**The maximum zone-centre phonon frequency without LO shift of crystals that contain tantalum and the search for a target value**

The question is which of 10 crystals that contain tantalum reaches a maximum zone-centre phonon frequency without LO shift of 776 cm⁻¹, to within 20 cm⁻¹. Each candidate is calculated in turn using HSE06 in the unnamed code.

Earlier calculations provide the volume per atom of each candidate, as listed below.

\begin{tabular}{lrr}
\hline
candidate & structure & volume per atom (Å³) \\
\hline
ZrTa3C4 & Pmmm & 11.4 \\
Ta6CN2 & P-31m & 13.4 \\
Ta2W3C5 & P-6m2 & 10.7 \\
TaNb2Mo3 & P4/mmm & 16.5 \\
Ta3Ir & Pm-3n & 16.9 \\
TaPt2 & I4/mmm & 16.0 \\
Ba2LaTaO6 & Fm-3m & 16.4 \\
BaNaTa2O6 & P4/mmm & 13.0 \\
Ta3In & P4/mmm & 18.7 \\
Ti2TaW5 & I4/mmm & 16.0 \\
\hline
\end{tabular}

For crystals that contain tantalum, earlier results show that a larger volume per atom mostly goes with a lower maximum zone-centre phonon frequency without LO shift, and the choice of candidates followed this trend.

The first candidate is Ta3In, and its maximum zone-centre phonon frequency without LO shift comes out as 187 cm⁻¹. Because this is too low, we move to a smaller volume per atom and calculate BaNaTa2O6, whose volume per atom is 13.0 Å³. This gives 770 cm⁻¹. The result for BaNaTa2O6, 770 cm⁻¹, is close enough to 776 cm⁻¹, and the search ends here.